## Reaching a set mean nearest-neighbour distance in Al2InAs3 (P3m1) by changing the biaxial strain in the (0001) plane

For Al2InAs3 (P3m1), which biaxial strain in the (0001) plane brings the mean nearest-neighbour distance to 2.460 Å, within 0.001 Å? We calculate it with PBEsol, using GPAW. Only -3, -2, -1 and 0 % are possible settings for a run here.

We start at 0 % and get 2.482 Å. We are too high at the moment. We know that stretching a crystal usually moves its atoms apart. That points to −2 %, which gives 2.470 Å. The linear estimate from the last two runs is about −3.7 %. The nearest setting we can use is −3 %: 2.460 Å. That lands within the tolerance around the target 2.460 Å, and we stop.

The following table puts the runs described above side by side, in the sequence they were made.

```
strain (%)	mean nearest-neighbour distance (Å)
0	2.482
-2	2.470
-3	2.460
```